For AuSn (NiAs type), the pressure is varied until the longitudinal speed of sound comes to 3.266 km/s, within 0.007 km/s. The calculations use PET-OMAD-S in UPET. The available settings are 0, 0.5, 1, 1.5 and 2 GPa, and runs at any other setting are not possible.

A first calculation at 0 GPa yields 3.195 km/s. Too low at the extreme setting, so the next run moves inward. At 1 GPa the result is 3.268 km/s. This matches the target within tolerance. Two runs in total. By interpolation, the setting for exactly 3.266 km/s is about 0.973 GPa.